### On the share of As replaced by Bi required for a given Debye temperature of LiMgAs (half-Heusler)

The question considered here is which share of As replaced by Bi gives LiMgAs (half-Heusler) a Debye temperature of 361.53 K, to within 10.00 K. It is answered with PBEsol calculations carried out in SIESTA 5.4.2. The set of settings at which calculations were possible is limited to 0, 25, 50, 75 and 100 %.

Calculated at 50 %, the value is 303.28 K.

The value lies below the target. To establish the direction in which to proceed, a second run is made at 75 %, with the result 263.49 K.

Drawing a straight line through the two most recent results suggests about 13 %. The run is therefore made at 25 %, the nearest available setting, and yields 355.71 K.

Since this agrees with the target of 361.53 K to within the tolerance, the search concludes after three runs.